Among 10 films that contain iron, one was sought whose density of states near the Fermi level came to 1.00 states/eV per atom, to within 0.03 states/eV per atom. The candidates were calculated one by one with LDA, using VASP 6.6.1. Previous calculations supplied the mean nearest-neighbour distance of all candidates, which are set out in the following table.

```
candidate       crystal structure                     film  mean nearest-neighbour distance (Å)
FeNi2Cu(001)                    –   8 Å, Fe at the surface                                2.359
Fe2B(101)                  I4/mcm                    4.7 Å                                2.024
Cr3Fe2(100)                  C2/m                   17.1 Å                                2.293
NaFeO2(11-20)                R-3m                    8.6 Å                                1.954
FeNi3(111)             Cu3Au type                    8.0 Å                                2.387
Fe2CoNi(110)                 Pmmm                    7.9 Å                                2.394
AlFe2Co3(110)                   –  12 Å, Al at the surface                                2.348
Fe2CoNiB2(110)               Fmm2                    5.3 Å                                2.019
FeCoNi(100)                     –  12 Å, Co at the surface                                2.384
FeNi(0001)                      –   8 Å, Fe at the surface                                2.412
```

In choosing among the candidates, use was made of earlier results for films that contain iron: those with a larger mean nearest-neighbour distance had mostly shown a higher density of states near the Fermi level.

The first candidate was Fe2CoNi(110), whose density of states near the Fermi level came out at 1.64 states/eV per atom.

The result exceeded the target, and a candidate with a smaller mean nearest-neighbour distance was chosen, Fe2B(101) at 2.024 Å. This gave 0.98 states/eV per atom.

This result met the target of 1.00 states/eV per atom within the tolerance, so the crystal sought had been identified after two runs.